Selecting from films with (100) faces by band gap

To find a band gap of 1.283 eV within 0.100 eV among 16 films with (100) faces, candidates are calculated one at a time with r2SCAN in the unnamed code.

The mean nearest-neighbour distance of each candidate, known from earlier calculations, is listed below.

```
candidate          crystal structure    film  mean nearest-neighbour distance (Å)
Ga5Sb3As2(100)                  Imm2   6.3 Å                               2.5267
NbW8(100)                     I4/mmm  14.3 Å                               2.6863
ZrO2(100)                     P2_1/c  15.2 Å                               2.0592
ZrPtGe2(100)                  Pmn2_1   4.1 Å                               2.6199
Al4GaP5(100)                    Imm2   7.8 Å                               2.3293
TaAl3(100)                    I4/mmm   7.7 Å                               2.6941
Sc3GaN4(100)                  I4/mmm   9.0 Å                               2.1445
Sr2ZnAsP(100)                 Cmc2_1   6.3 Å                               2.6412
Nb8Au(100)                    I4/mmm  19.3 Å                               2.7917
InAgS2(100)                   Pna2_1  10.5 Å                               2.4399
Sr2CoCu2S2O2(100)             I4/mmm   7.6 Å                               2.2073
TaZn2N3(100)                  Cmc2_1  14.6 Å                               1.9409
SiGeO4(100)                     Cmmm  15.3 Å                               1.7753
InTlS2(100)                   I4/mcm  15.5 Å                               2.6954
SrB2C2(100)                   I4/mcm  10.8 Å                               1.7420
ZnO(100)                    P4_2/mnm  11.0 Å                               1.9000
```

The choice uses the trend found earlier for films with (100) faces: a larger mean nearest-neighbour distance mostly comes with a smaller band gap.

For the first candidate, SiGeO4(100), the band gap is 3.662 eV. Being too high, the result calls for a larger mean nearest-neighbour distance. InAgS2(100), with 2.4399 Å, gives 1.217 eV. The search therefore ends here, with this crystal as the one sought.